Tuning the volume per atom of SrO (rock salt) by strain along [111] under uniaxial stress

The aim was to find the strain along [111] under uniaxial stress at which the volume per atom of SrO (rock salt) reached 17.01 Å³, within 0.01 Å³. This was done with rigid-ion Morse calculations in LAMMPS 22 Jul 2025. The calculations were restricted to the settings -2.4, -1.6, -0.8 and 0 %, and no other values were accessible.

At 0 %, the first run gave 17.03 Å³. Because stretching a crystal usually gives it more volume, and the value obtained so far was too high, the appropriate next setting was -0.8 %. It gave 16.98 Å³. No setting met the tolerance. The neighbouring settings -0.8 % and 0 % bracketed the target of 17.01 Å³, and the nearer result came from 0 %, at 17.03 Å³. Linear interpolation between them placed the target at about -0.32 %.